We want to find, among 9 films that contain cobalt, a crystal with a net spin moment per atom of 1.932 μB, allowing 0.030 μB either way. The net spin moment per atom is calculated for one candidate after another with vdW-DF2 in SIESTA. The geometry of each crystal comes from an earlier relaxation with PBEsol, a separate method.

Earlier calculations give the density of states near the Fermi level for every candidate, as shown in the following table.

| candidate | crystal structure | film | DOS within 0.2 eV of the Fermi level (states/eV per atom) |
|---|---|---|---|
| MnCo2Si(110) | Heusler | 7.9 Å | 0.67 |
| CoRh(10-10) | NiAs type | 6.8 Å | 1.54 |
| Co2Ni3(0001) | – | 10 Å, Co at the surface | 1.36 |
| Fe2CoNi(110) | Pmmm | 6.1 Å | 1.07 |
| CoNiPd(11-20) | P3m1 | 7.8 Å | 1.15 |
| Co4Ni(100) | C2/m | 7.1 Å | 1.10 |
| Mn2CoPd(110) | P4/mmm | 8.3 Å | 0.86 |
| Co2Ni(0001) | CdI2 type | 18.0 Å | 1.07 |
| Co3Ni2Ru(11-20) | P3m1 | 7.6 Å | 1.39 |

Among films that contain cobalt, earlier results show that the net spin moment per atom is mostly smaller when the density of states near the Fermi level is higher. This guides our choice of candidate.

First up is Mn2CoPd(110), for which we obtain 2.283 μB. We are above the target, so we go to Fe2CoNi(110), whose density of states near the Fermi level of 1.07 states/eV per atom is higher. This gives 1.911 μB. This lies within the tolerance, so the search ends with this crystal.